### Mean nearest-neighbour distance of GaInAsN (R3m) as a function of biaxial strain in the (0001) plane

The aim is to find the biaxial strain in the (0001) plane at which the mean nearest-neighbour distance of GaInAsN (R3m) reaches 2.1508 Å, within 0.0010 Å. This is determined by calculations with PBE in VASP 6.6.1. Results may be obtained at -3, -2, -1 and 0 %, but not at intermediate or other settings.

The initial run is made at 0 % and gives 2.1577 Å.
At this stage the result was too high. It is known that stretching a crystal usually moves its atoms apart. Accordingly, the search moved to −1 %, where the calculated value was 2.1502 Å.
As this is within the tolerance of the target value, no further runs were made. The search required two runs.
Interpolation between the runs places exactly 2.1508 Å at about −0.92 %.